The task: find among 10 crystals that contain tin one whose band gap is 0.56 eV, within 0.10 eV. I worked through the candidates one at a time with LDA in CP2K. For every candidate, the mean atomic mass is already known:

\begin{tabular}{lrr}
\hline
candidate & structure & mean atomic mass (u) \\
\hline
TiNiSn & half-Heusler & 75 \\
SnS & rock salt & 75 \\
ZnSn2O3 & C2/m & 58 \\
LaNi2Sn2 & I4/mmm & 99 \\
AgSn & R-3m & 113 \\
KSnSb & P6\_3mc & 93 \\
TiSnSe4 & C2/m & 80 \\
VSnS4 & P2/m & 50 \\
SnC3O8 & C2 & 24 \\
TiZnCdSnO6 & R3 & 44 \\
\hline
\end{tabular}

To pick the next candidate, I leaned on a pattern seen in earlier results for crystals that contain tin: where the mean atomic mass is higher, the band gap is mostly smaller.

1. I started with ZnSn2O3, which gives 1.35 eV.
2. That is too high, so next comes a crystal with a higher mean atomic mass: TiNiSn, with 75 u. It gives 0.53 eV.

That value is what I was looking for, so the search ends with this crystal.